For Ni2Pd3PtSi3 (Amm2), the aim is to find the share of Pd replaced by Ru at which the lattice parameter a comes to 3.526 Å within 0.010 Å. Calculations with PBEsol, carried out in Quantum ESPRESSO, settle the matter. Runs are possible at no settings other than 0, 33.3, 66.7 and 100 %, so the question can be answered only to within the spacing of this set.

We begin at 66.7 %, where the calculation gives 3.710 Å. The value is above the target, and a single run leaves open which way to go. A further run is therefore made at 0 %, with the result 3.524 Å.

That is close enough to 3.526 Å, so no further run is needed. An interpolation between the runs places the point of exactly 3.526 Å at about 0.7 %.